We search 10 crystals that contain zinc for an effective hole mass of 0.319 mₑ, within 0.060 mₑ, calculating one candidate at a time with PBEsol in VASP. Values of the band gap for all candidates were available from earlier calculations and are collected below.

| candidate | band gap (eV) |
|---|---|
| Zn3HgTe4 (P3m1) | 0.38 |
| Sc2Zn2GaInO8 (Cm) | 1.75 |
| Zn6TeS5 (P31m) | 1.71 |
| K2ZnCdO3 (P2_1) | 0.98 |
| MgZn3Se4 (Cc) | 1.50 |
| MgZn2O3 (R3) | 1.42 |
| ZnSe2 (Pa-3) | 0.68 |
| Ca4ZnO5 (R-3m) | 3.24 |
| Zn2Al3InO8 (R-3m) | 2.74 |
| Mg4ZnHgO6 (P-3m1) | 1.17 |

Among crystals that contain zinc, a larger band gap has mostly gone with a larger effective hole mass in earlier results, and the search uses this as a guide.

The search begins with Ca4ZnO5. Its effective hole mass is 0.916 mₑ. Above the target, the search moves to a smaller band gap and takes Zn2Al3InO8 (2.74 eV). This gives 1.764 mₑ. The result for Zn2Al3InO8 moved away from the target, against the rule of thumb, so the band gap is not all that counts. The search continues. Being above the target, this calls for a smaller band gap. K2ZnCdO3, at 0.98 eV, gives 0.711 mₑ. Being above the target, this calls for a smaller band gap. Zn3HgTe4, at 0.38 eV, gives 0.134 mₑ. Joining the last two results by a straight line gives about 0.57 eV as the band gap for the target. ZnSe2, with 0.68 eV, is nearest among those left and gives 0.345 mₑ. ZnSe2 meets the target with 0.345 mₑ, after five runs.